### Share of N replaced by P as a handle on the longitudinal speed of sound of AlN (zinc blende)

At which share of N replaced by P does the longitudinal speed of sound of AlN (zinc blende) reach 8.109 km/s, to within 0.070 km/s? We answer this with PBE calculations in SIESTA 5.4.2. Only the settings 0, 25, 50, 75 and 100 % are available for runs.

Our first run is at 0 %. It yields 10.491 km/s. An extreme setting was used first, and the result was too high. The remaining candidates all lie on one side of it. Next is 50 %, with a result of 8.496 km/s.

The last step went the right way but not far enough, so we go further, to 75 %. It gives 8.273 km/s. From the last two runs, a linear estimate places the target at about 93 %. At 100 %, the nearest available setting, we obtain 7.902 km/s. There is no setting that works here. The target of 8.109 km/s falls between the results for 75 % and 100 %, two neighbouring settings, and both miss it by more than the tolerance. 75 % is nearer, at 8.273 km/s. A straight-line estimate gives about 86 %.